For GeSn4C3 (P3m1), we searched for the pressure yielding a volume per atom of 18.3 Å³ within 0.1 Å³, with each run calculated at the rev-vdW-DF2 level in Quantum ESPRESSO 7.5. Runs can be carried out only at 0, 2, 4 and 8 GPa, with no intermediate settings.

A first calculation at 0 GPa gives a value of 19.0 Å³. It is known that pressure lowers the volume per atom. As the value reached so far is too high, the search moves to the side this points to, where 4 GPa gives 18.3 Å³. This value is within the tolerance, so the search ends after two runs.